# A search by volume per atom among crystals that contain sulfur

Which of 17 crystals that contain sulfur has a volume per atom of 16.0 Å³, within 0.9 Å³? We calculate the volume per atom with PET-OMAD-S in UPET 0.3.1, one candidate at a time. For every candidate, we already know the mean atomic mass, listed here:

| candidate | structure | mean atomic mass (u) |
|---|---|---|
| Cs4SnTe2S2 | Cmm2 | 108 |
| Ba4Te3S | Pm-3m | 121 |
| ZrS2 | Fd-3m | 52 |
| Hg4Te2SeS | P3m1 | 146 |
| TaNbW2S8 | Cmmm | 75 |
| ZnHgSnSe2S2 | C2 | 87 |
| Pb5TeSe2S2 | I4mm | 139 |
| GePbSeS | Pmn2_1 | 98 |
| Ga5Te3S2 | I4/mmm | 80 |
| Pb5Se2S3 | R-3m | 129 |
| Hg2TeS | P3m1 | 140 |
| ZrTiS4 | P2_1/m | 45 |
| Li3AuS2 | Ibam | 47 |
| Ti2Ge2SeS | P4mm | 59 |
| SnPb3S4 | P4/mmm | 109 |
| Mg2ZnTe2S | P3m1 | 67 |
| Mg6Te2SeS3 | P31m | 48 |

Earlier results for crystals that contain sulfur guide the search. In these crystals, the volume per atom is mostly larger when the mean atomic mass is higher. For TaNbW2S8, the first candidate, the calculated volume per atom is 18.8 Å³. This is too high, so the next candidate has a lower mean atomic mass: Ti2Ge2SeS, with 59 u. It gives 15.9 Å³. So the search ends here, with the crystal it looks for.